The search covers 12 crystals of space group P-43m. The target is an elastic constant C44 of 18.4 GPa with a tolerance of 2.0 GPa, and each candidate is calculated singly with PET-MAD-S 1.6 in UPET 0.3.1. The mean nearest-neighbour distance of every candidate is known from earlier calculations. The following table collects these values.

| candidate | mean nearest-neighbour distance (Å) |
|---|---|
| GeSn4C3 | 2.2792 |
| Mg3CdTe4 | 2.8018 |
| Ge3Sn4C | 2.4119 |
| Mg3ZnSe4 | 2.5116 |
| SiGe4Sn3 | 2.5225 |
| LiAlF4 | 1.7215 |
| YGa3N4 | 2.0109 |
| Si3SnC4 | 1.9450 |
| Mg4TiN4 | 2.0742 |
| Ti4PdPt3Sn4 | 2.6676 |
| SiGe7 | 2.4297 |
| In4AsP3 | 2.5715 |

Among crystals of space group P-43m, a larger mean nearest-neighbour distance mostly goes with a smaller value of the elastic constant C44, according to earlier results. The search uses this relation.

SiGe4Sn3 is calculated first. The result is 36.6 GPa. Too high a value calls for a larger mean nearest-neighbour distance. The candidate Ti4PdPt3Sn4, with 2.6676 Å, is calculated next and gives 61.4 GPa. The rule of thumb fails for Ti4PdPt3Sn4, whose result lies further from the target. Other factors besides the mean nearest-neighbour distance must play a role. The search proceeds. Since the result is too high, a candidate with a larger mean nearest-neighbour distance is chosen. Mg3CdTe4 has a mean nearest-neighbour distance of 2.8018 Å and gives 17.1 GPa. This crystal is therefore the one sought, and the search ends.